### Screening crystals that contain barium for a wanted value of maximum zone-centre phonon frequency without LO shift

Here I look among 9 crystals that contain barium for one with a maximum zone-centre phonon frequency without LO shift of 712.06 cm⁻¹ within 10.00 cm⁻¹, calculating each candidate in turn with MACE-MPA-0+D3(BJ) in MACE. Here is the mean nearest-neighbour distance of each candidate as known from earlier calculations.

```
candidate          mean nearest-neighbour distance (Å)
BaZrAl2O6 (R32)                                   2.01
Ba2CaB2O6 (R-3m)                                  1.74
Ba2TiPbO6 (Fm-3m)                                 2.19
BaTi2PbO6 (Pmm2)                                  2.05
BaCu4PbO4 (I-4m2)                                 1.98
BaTiSnPbO6 (I-4)                                  2.14
BaSiN2 (P3m1)                                     1.94
Ba2SiGeN4 (I-4)                                   2.03
BaCaTi2O6 (Imm2)                                  2.05
```

Earlier results for crystals that contain barium show that those with a larger mean nearest-neighbour distance mostly have a lower maximum zone-centre phonon frequency without LO shift. I use this to choose the next candidate.

First I calculate BaSiN2: 997.79 cm⁻¹. To bring the value down I need a larger mean nearest-neighbour distance, so I calculate Ba2TiPbO6 (2.19 Å) and find 713.35 cm⁻¹. This crystal meets the requirement, and the search ends.